Which of 14 crystals that contain oxygen has a mean nearest-neighbour distance of 1.95 Å, within 0.02 Å? Calculations with PBEsol in VASP, one candidate at a time, can find out.

The table below lists the mean atomic mass of each candidate, known beforehand.

\begin{tabular}{lrr}
\hline
candidate & structure & mean atomic mass (u) \\
\hline
Cd3TeO6 & P2\_1/c & 56.1 \\
VAlO4 & P-42\_1m & 23.7 \\
MgCrO4 & I4\_1/amd & 23.4 \\
CaTiO3 & R3m & 27.2 \\
HfRuSn2O6 & I4/m & 61.3 \\
Pb2TeSeO6 & Pm & 71.7 \\
NdPO4 & P6\_222 & 39.9 \\
ZrSiO4 & Imm2 & 30.6 \\
LaAlO3 & P-3m1 & 42.8 \\
LiNb2O5 & Pnma & 34.1 \\
KHf2BiO6 & I-42m & 70.1 \\
Fe2As2O7 & C2/m & 34.0 \\
LaYH6O6 & P-6 & 23.6 \\
Zn2GeSnO6 & R3 & 41.8 \\
\hline
\end{tabular}

Among crystals that contain oxygen, a higher mean atomic mass has mostly gone together with a larger mean nearest-neighbour distance in earlier results, and that pattern guides the search.

First up is LaAlO3, with a result of 2.12 Å.

Too high, then. Next is ZrSiO4, whose mean atomic mass of 30.6 u is lower, and it yields 1.71 Å.

The last two points suggest, along a straight line, a mean atomic mass near 37.7 u. Among those left, NdPO4 is closest at 39.9 u, and its result is 1.69 Å.

With NdPO4, the value drifts away from the target despite the rule of thumb. So mean atomic mass is only part of the picture, and the search carries on. To bring the value up, a crystal with a higher mean atomic mass is chosen: Zn2GeSnO6, at 41.8 u. It gives 1.94 Å.

This is the crystal the search was looking for, found after four runs.